The uniaxial stress of TiWO5 (Pmn2_1) is to be brought to 1.7 GPa, within 0.4 GPa. The required strain along [010] under uniaxial stress is found by runs with PET-OMAD-S, done in UPET. Calculations can be carried out at -2, -1, +1 and +2 %, and at no other settings.

The search is started at -1 %. The result is -2.1 GPa. +2 % is chosen next. The reason is that the current value is too low and more stretching needs more tensile stress. The run at +2 % gives 3.1 GPa. From a linear estimate, the target is expected near +1.2 %. So +1 % is used, as the closest setting. The result is 1.7 GPa. This lies within the tolerance of the target. The search is finished after three runs.